**A crystal with a set volume per atom among crystals of four elements**

Goal: among 11 crystals of four elements, one with a volume per atom of 32.688 Å³, within 0.500 Å³. Candidates run one by one with HSE06 in the unnamed code. Known mean atomic mass of the candidates:

```
candidate   structure  mean atomic mass (u)
GaCdAsS           R3m                 72.28
Mn2FeC6N6       P-31m                 21.46
Gd3YSc4O12         Pm                 46.62
CuSeCN            R3m                 42.13
Ca2AlRuO6       Fm-3m                 30.42
Ba2ZrSnO6      P4/mmm                 58.06
AlWSe2S2         Cmmm                 72.15
CdAg2GeTe4      I-42m                113.90
BeCdSi2As4        I-4                 59.66
Nb4WC2N3        P-6m2                 62.15
SrAlGaS4       P4/nbm                 44.65
```

For crystals of four elements, earlier results link a higher mean atomic mass mostly to a larger volume per atom, which guides the next choice.

1. Start with SrAlGaS4. Its volume per atom is 23.878 Å³.
2. That is too low, so the next candidate has a higher mean atomic mass: GaCdAsS, with 72.28 u. It gives 24.080 Å³.
3. The result is too low, so CdAg2GeTe4 follows, its mean atomic mass higher at 113.90 u. Result 32.413 Å³.

This is the crystal sought, found after three runs.